A target change in volume per atom among point defects in crystals that contain molybdenum

Target: a change in volume per atom of -1.015 %, within 0.200 %, among 12 point defects in crystals that contain molybdenum. Each candidate is calculated in turn using PBE+D3(BJ) in VASP 6.6.1. Earlier calculations supply the distance to the site's neighbours for the candidates, tabulated here.

```
candidate  crystal structure                      defect  mean distance to neighbours (Å)
Mo2Se3S                 P3m1  Fe-doped, cell of 24 atoms                            2.445
Nb2WMoS8                P3m1                      25% Ta                            2.450
WMoTe2S2                P3m1                     12.5% P                            2.416
Mo2TeSe3                P3m1   V-doped, cell of 24 atoms                            2.567
Mo4Se3S5                  Pm                      10% Cl                            2.497
VMoSe4                 P-6m2  Bi-doped, cell of 24 atoms                            2.771
Mo4Se7S                 P3m1  Te-doped, cell of 36 atoms                            2.697
VMoTe2S2               P-6m2  In-doped, cell of 24 atoms                            2.599
MoSeS                  P-3m1  As-doped, cell of 24 atoms                            2.553
NbW2MoS8               P-6m2  Fe-doped, cell of 36 atoms                            2.323
WMo3SeS7                P3m1                    11.1% Re                            2.386
WMo3S8                  Pmm2  Bi-doped, cell of 24 atoms                            2.618
```

Earlier results suggest that, within point defects in crystals that contain molybdenum, the change in volume per atom is mostly larger where the distance to the site's neighbours is larger. This informs the next choice. The first candidate is Bi-doped WMo3S8, with a change in volume per atom of 5.150 %. Above target. Next is Fe-doped NbW2MoS8, whose distance to the site's neighbours is smaller, at 2.323 Å. It returns -0.947 %. This crystal is the one sought, and the search ends.